Here we search among 10 crystals that contain aluminium for one with an effective electron mass of 0.161 mₑ, within 0.020 mₑ. Each candidate is calculated in turn with PBE in FLEUR MaX-R8.1. The geometries were not relaxed in this step, but earlier with PBEsol. From earlier calculations, the band gap of each candidate is already known, and the table below lists these values.

| candidate | structure | band gap (eV) |
|---|---|---|
| Sc2AlGaN4 | P3m1 | 2.8 |
| La2ScAlO6 | Fm-3m | 3.3 |
| ScAl3N4 | P3m1 | 3.1 |
| Y2AlInN4 | Pmm2 | 1.4 |
| AlInS3 | P6_3/mmc | 1.2 |
| YSc2AlN4 | Pm | 1.6 |
| Al2SbAs | P3m1 | 0.3 |
| Cs2AlInBr2Cl4 | I4/mmm | 2.3 |
| CaLaAlO4 | I4mm | 3.1 |
| Al2InN3 | P-3m1 | 2.6 |

Among crystals that contain aluminium, a larger band gap has mostly gone together with a larger effective electron mass in earlier results. This helps us decide which candidate to try.

Starting with La2ScAlO6, we get 0.633 mₑ.

The result is above the target, so we pick a crystal with a smaller band gap. YSc2AlN4, at 1.6 eV, gives 0.724 mₑ.

The rule of thumb fails for YSc2AlN4, whose result lies further from the target. So the band gap is not all that counts. We continue. To bring the result down, we choose AlInS3, whose band gap is smaller at 1.2 eV. The calculation gives 0.154 mₑ.

So this is the crystal in question, and no further candidates need to be checked.